SrIn2Pt (Cmcm): setting the work function through the choice of thickness of a film with (001) faces

The question is at which thickness of a film with (001) faces the work function of SrIn2Pt (Cmcm) reaches 3.724 eV, within 0.006 eV. I approached it with WC calculations in SIESTA 5.4.2. Structural relaxation was carried out separately, with PBEsol, prior to these calculations. Calculations can only be run at the following settings: 3.9, 7.9, 11.8 and 15.7 Å.

At 3.9 Å, the calculation gives 3.442 eV. With the first run at the end of the available range giving a value that is too low, all remaining settings lie on one side of it. Of these, 11.8 Å is tried next and gives 3.720 eV. That is close enough to the target of 3.724 eV, and the search concludes after two runs.